We search 13 point defects in crystals that contain nitrogen for a defect formation energy of 7.508 eV, within 0.300 eV, running SevenNet-l3i5+D3(BJ) in SevenNet 0.13.0 for one candidate at a time.

We start from the outward shift of the neighbours of each candidate, known from earlier calculations:

```
candidate   crystal structure                                                                defect  mean outward shift of neighbours (Å)
Si3N4                  P6_3/m                                          Si vacancy, cell of 41 atoms                                  0.11
NaNO2                    Imm2                                           N vacancy, cell of 31 atoms                                 −0.59
TaNb2N3                   R32  Ta vacancy, −1% biaxial strain in the (0001) plane, cell of 23 atoms                                  0.11
HfSiGe4N8                C2/m                   N vacancy (next to 3 Ge and 1 Hf), cell of 27 atoms                                 −0.09
AlGaB4N6                   Pm                             B vacancy (site 3 of 4), cell of 23 atoms                                  0.15
YScInN3                  Pmmm                                          Sc vacancy, cell of 23 atoms                                  0.21
SiGe5N8                    Pm                             N vacancy (site 2 of 8), cell of 27 atoms                                 −0.18
Si3Sn3N8                   C2                            Sn vacancy (site 2 of 2), cell of 27 atoms                                 −0.15
Al2GaN3                    Cm                            Al vacancy (site 4 of 4), cell of 35 atoms                                  0.18
AlIn5N6                  P3m1                             N vacancy (site 1 of 6), cell of 35 atoms                                 −0.14
Zr2N2O                 P2_1/m                            Zr vacancy (4-fold site), cell of 39 atoms                                  0.10
Sc3Al2GaN6                 R3                                          Sc vacancy, cell of 23 atoms                                  0.15
Si5GeN8                    Pm                            Si vacancy (site 2 of 5), cell of 27 atoms                                  0.10
```

Earlier results for point defects in crystals that contain nitrogen point to a trend. A larger outward shift of the neighbours mostly comes with a higher defect formation energy, so we pick candidates accordingly.

We start with the Ta vacancy in TaNb2N3. Its defect formation energy comes out as 4.189 eV. The result is below the target, which points to a crystal with a larger outward shift of the neighbours. For the Sc vacancy in YScInN3, with an outward shift of the neighbours of 0.21 Å, the value obtained is 7.675 eV. The value is within the tolerance, so the search ends with this crystal after two runs.